Pressure and the mean nearest-neighbour distance of AlIr (CsCl type)

Calculations with MACE-MPA-0 in MACE show at which pressure the mean nearest-neighbour distance of AlIr (CsCl type) comes to 2.583 Å, within 0.001 Å. Only the settings 0, 2, 4, 6 and 8 GPa are available for runs.

At 0 GPa, the first run yields 2.607 Å. The current result is too high. Because pressure usually brings the atoms closer together, the search turned to 4 GPa, which gave 2.594 Å. Drawing a straight line through the last two results gives about 7.4 GPa. The run at 8 GPa, the nearest setting, yields 2.583 Å. The value falls within the tolerance. The search took three runs in all.